One candidate at a time, the mean nearest-neighbour distance is calculated with r2SCAN+D3(BJ)-ATM in the unnamed plane-wave code until one of 11 crystals of four elements gives 1.9998 Å within 0.0400 Å.

Candidates with their known mean atomic mass:

| candidate | structure | mean atomic mass (u) |
|---|---|---|
| In2SiGeO7 | Cm | 40 |
| Na2LiCuTe2 | P-6m2 | 62 |
| MgZnSnO4 | Imma | 39 |
| ScAlIn2O6 | Cm | 40 |
| W2MoSi4Ge2 | C2 | 80 |
| HfTiGe2O8 | I-4 | 42 |
| ZrNb2SnS8 | P3m1 | 54 |
| H4C9N2O | C2/m | 10 |
| SrPdS2O | Cmcm | 55 |
| HfAlCN | P3m1 | 58 |
| In4TeSeS2 | P3m1 | 91 |

For crystals of four elements, mean atomic mass and mean nearest-neighbour distance have mostly risen together in earlier results: a higher mean atomic mass, a larger mean nearest-neighbour distance. Candidates are picked accordingly.

1. For In4TeSeS2, calculated first, the result is 2.6383 Å.
2. Since the value is above the target, Na2LiCuTe2 follows, with its lower mean atomic mass of 62 u. It gives 2.8187 Å.
3. Against the rule of thumb, Na2LiCuTe2 lands further from the target. The mean atomic mass alone does not decide the result. A lower mean atomic mass should lower the result. Candidate H4C9N2O (10 u) gives 1.2011 Å.
4. A straight line through the last two results puts the target at a mean atomic mass of about 36 u. Nearest among those left: MgZnSnO4 (39 u), giving 2.0003 Å.

The target was 1.9998 Å, and this crystal meets it. Search stopped after four runs.